The aim is to find, among 13 crystals of two elements, one with a minimum direct gap of 2.73 eV to within 0.20 eV. Each candidate is calculated in turn with HSE06 in Quantum ESPRESSO 7.5. Before these calculations, all structures were relaxed with a different method, PBE.

We start from the mean atomic mass of each candidate, already available and shown below.

```
candidate    structure  mean atomic mass (u)
CdF2          fluorite                 50.14
BP         zinc blende                 20.89
AlP        zinc blende                 28.98
AlN          rock salt                 20.49
LaCl3           P6_3/m                 61.31
MgO          rock salt                 20.15
BaS           P6_3/mmc                 84.70
CaF2          fluorite                 26.02
NaF          rock salt                 20.99
CuI        zinc blende                 95.22
La2O3            P-3m1                 65.16
YH3          ReO3 type                 22.98
BeO           wurtzite                 12.51
```

Earlier results for crystals of two elements show that those with a higher mean atomic mass mostly have a smaller minimum direct gap. This guides the choice of candidates.

1. We begin with BaS, which gives 3.52 eV.
2. Too high. The next choice is CuI, whose mean atomic mass of 95.22 u is higher, and its result is 2.68 eV.

This crystal falls within the tolerance and is therefore the match. The search took two runs.